Target: an in-plane stress of 3.318 GPa for Ta (bcc), within 0.400 GPa. Setting varied: biaxial strain in the (001) plane. Method: PBEsol in the unnamed code. For this question, the choice is limited to -1.5, -0.75, +0.75 and +1.5 %, since those are the only settings at which runs are possible.

The first run, at -0.75 %, gives -1.916 GPa. The current value is too low, and more stretching needs more tensile stress. This points to +0.75 % as the next setting. The run gives 1.793 GPa. The last two runs suggest, by a straight line, a setting of about +1.37 %. At +1.5 %, the closest available, the result is 3.463 GPa. The target is met at +1.5 %, with 3.463 GPa.